The band gap of MgO (rock salt) is to reach 7.2 eV within 0.1 eV. The pressure needed is found by calculations with HSEsol in VASP 6.6.1. Structures were relaxed beforehand with PBEsol. Runs are possible only at 0, 3, 6 and 12 GPa.

First run at 0 GPa gives 6.4 eV.
Since the first run, at an extreme setting, fell short, the remaining candidates all lie on one side. 3 GPa gives 6.6 eV.
The last two runs, joined by a straight line, put the target near 12.0 GPa. At 12 GPa, the closest setting available: 7.1 eV.
The search is complete after three runs, as this result lies within tolerance.